Among 11 crystals of three elements, which one has a minimum direct gap of 0.453 eV, within 0.100 eV? HSE06 calculations in VASP 6.6.1 are run for one candidate at a time. The crystal structures come from an earlier relaxation with PBE.

For every candidate, the mean atomic mass is already known. It is listed below.

| candidate | structure | mean atomic mass (u) |
|---|---|---|
| La2TeO2 | I4/mmm | 87.5 |
| ZrGe2N4 | R3m | 41.8 |
| ZrZnO3 | R3c | 40.9 |
| Mg5Te2S3 | I-4m2 | 47.3 |
| TaAlO4 | I-4m2 | 45.3 |
| Na2ZnO2 | P2_1/c | 28.7 |
| GeSn2Te3 | P-3m1 | 115.5 |
| CdHgS2 | R3m | 94.3 |
| HgCdTe2 | P-4m2 | 142.1 |
| BeSnAs2 | R3m | 69.4 |
| ScAuGe | half-Heusler | 104.9 |

For crystals of three elements, earlier results indicate that the minimum direct gap is mostly smaller where the mean atomic mass is higher. The search uses this to decide which candidate to try.

Starting with ZrGe2N4 gives a minimum direct gap of 1.855 eV. Too high. Next is a crystal with a higher mean atomic mass, BeSnAs2 at 69.4 u. Result: 0.710 eV. Linear estimate: a mean atomic mass of about 75.6 u. Nearest remaining candidate: La2TeO2, with 87.5 u. Result: 3.073 eV. The rule of thumb fails for La2TeO2. Its result lies further from the target. Other things than the mean atomic mass matter too. Search continues. To bring the value down, GeSn2Te3 is calculated next, with a higher mean atomic mass of 115.5 u. It yields 0.378 eV. This crystal meets the target. Done.